### NbP (I4_1md): adjusting share of Nb replaced by Ta to reach a required density

The task is to find the share of Nb replaced by Ta at which NbP (I4_1md) has a density of 7.94 g/cm³, to within 0.20 g/cm³. Calculations with PBEsol, run in VASP, are used for this. The admissible settings are 0, 25, 50, 75 and 100 %, and no values between them are computed.

We begin at 100 %, which yields 11.38 g/cm³. An extreme setting was used first, and the value it produced is above the target. Because no setting lies further out, the search proceeds inward to 50 %, which gives 8.99 g/cm³. A linear estimate gives about 28 %. The next run uses the nearest available setting, 25 %, and yields 7.80 g/cm³. This is within the tolerance, so the search ends.